Task: find which of 14 crystals of three elements has a shear modulus of 22.12 GPa, within 4.00 GPa. Shear modulus is calculated one candidate at a time with PET-OMat-S in UPET. The candidates and their mean nearest-neighbour distances, from earlier calculations:

<table>
<tr><th>candidate</th><th>structure</th><th>mean nearest-neighbour distance (Å)</th></tr>
<tr><td>Ge2SnN4</td><td>Cc</td><td>1.88</td></tr>
<tr><td>Fe3Pd3Pt2</td><td>P-4m2</td><td>2.71</td></tr>
<tr><td>MnFe3Pt2</td><td>P4/mmm</td><td>2.58</td></tr>
<tr><td>Cs4Sb3As3</td><td>Cm</td><td>3.07</td></tr>
<tr><td>Ta3NbPt2</td><td>Pmc2_1</td><td>2.70</td></tr>
<tr><td>CrTeO6</td><td>P4mm</td><td>1.78</td></tr>
<tr><td>Co3Ni3Mo2</td><td>Pmmm</td><td>2.51</td></tr>
<tr><td>TaNb3Co12</td><td>P4/mmm</td><td>2.57</td></tr>
<tr><td>Hf5NbN6</td><td>P2/m</td><td>2.24</td></tr>
<tr><td>FeMoAs2</td><td>Pmn2_1</td><td>2.45</td></tr>
<tr><td>Zr3HfN4</td><td>Cmmm</td><td>2.27</td></tr>
<tr><td>ScCdSi</td><td>P-6m2</td><td>2.75</td></tr>
<tr><td>AlRu2Mo</td><td>Heusler</td><td>2.65</td></tr>
<tr><td>TiTaCo6</td><td>P-6m2</td><td>2.49</td></tr>
</table>

Earlier results for crystals of three elements show that those with a larger mean nearest-neighbour distance mostly have a lower shear modulus. This guides the choice of the next candidate. The first candidate is Cs4Sb3As3, with a shear modulus of 5.08 GPa. To raise the value, Fe3Pd3Pt2 (mean nearest-neighbour distance 2.71 Å, so smaller) is tried: 62.29 GPa. The result is above target. Next is ScCdSi, with a larger mean nearest-neighbour distance of 2.75 Å, giving 23.92 GPa. That meets the target within the tolerance. This crystal is the one sought, and the search ends here.